Using PBEsol in VASP, we calculate the minimum direct gap of one candidate after another from 10 crystals of space group Cm until one comes within 0.100 eV of 0.563 eV. The table below lists the volume per atom of each candidate, taken from earlier calculations.

```
candidate   volume per atom (Å³)
Ge2Bi2S5                   24.00
ZrSn2Pb3O9                 14.05
ZrTiPb2Se6                 27.49
ThZrTiO6                   13.62
Mg5HgTe5S                  31.48
LaY2Sc3O9                  12.68
MgCd2HgSe4                 27.88
Al3InSe6                   23.28
HfSnO4                     14.26
Zn6TeSe3S2                 22.13
```

Since earlier results for crystals of space group Cm show the minimum direct gap mostly to be smaller when the volume per atom is larger, the candidates are chosen with this in mind. We start with HfSnO4. Its minimum direct gap is 2.893 eV. The result is above the target. We therefore move to a larger volume per atom and take MgCd2HgSe4 (27.88 Å³), which gives 0.523 eV. That matches the target, 0.563 eV, and the search ends here.